This section searches for the strain along [0001] under uniaxial stress that gives In2AsP (R3m) a uniaxial stress of -0.5 GPa, within 0.1 GPa, using PBEsol in VASP. Runs are limited to -1, -0.5, +0.5 and +1 %, and no other setting can be chosen.

Our first setting is -1 %. The result is -0.9 GPa. The next run uses +0.5 %. It was chosen because the value so far is too low and because more stretching needs more tensile stress. The result is 0.5 GPa.

The linear estimate from the last two runs is about -0.57 %, so the next run is at -0.5 %, the nearest available setting. It gives -0.5 GPa. That is close enough to -0.5 GPa to fall within the tolerance, and the search stops after three runs.